Locating the biaxial strain in the (010) plane at which ZrTiH2 (Pmmm) attains a given in-plane stress

The aim here is to find the biaxial strain in the (010) plane for which ZrTiH2 (Pmmm) has an in-plane stress of -2.62 GPa, within 0.50 GPa, using PBEsol calculations in SIESTA 5.4.2. Runs are limited to -2, -1, +1 and +2 %, and no intermediate settings are available.

We begin at -2 %, which gives -4.61 GPa. Physically, more stretching needs more tensile stress. As the value so far is too low, the next run was made with -1 %, which yields -2.27 GPa. The target value is thus reached within the tolerance, and the search ends at this point. Interpolated between the calculated points, -2.62 GPa is reached at about -1.15 %.